## Finding the biaxial strain in the (11-20) plane that gives LuH3O3 (P6_3) a set volume per atom

At which biaxial strain in the (11-20) plane does the volume per atom of LuH3O3 (P6_3) come to 8.261 Å³, within 0.020 Å³? We find out with PBEsol in VASP. Only a fixed set of settings is available: -3, -1.5, 0, +1.5 and +3 %.

The first run, at 0 %, gives 7.998 Å³. Physics points the way here: stretching a crystal usually gives it more volume. With the value too low, we pick +3 %. The result is 8.271 Å³. That is close enough to 8.261 Å³, and we stop here after two runs.